## Tuning the uniaxial stress of NaS (P6_3/mmc) by strain along [0001] under uniaxial stress

Sought: the strain along [0001] under uniaxial stress at which NaS (P6_3/mmc) has a uniaxial stress of 0.458 GPa, within 0.050 GPa. Calculated with PBE+D4 in CP2K. Calculations can be run at -1, -0.5, +0.5 and +1 % only.

At −0.5 % the result is −0.230 GPa.

The value so far is too low. Since more stretching needs more tensile stress, the next run uses +1 %, which gives 0.479 GPa. This is within the tolerance. The search is complete after two runs.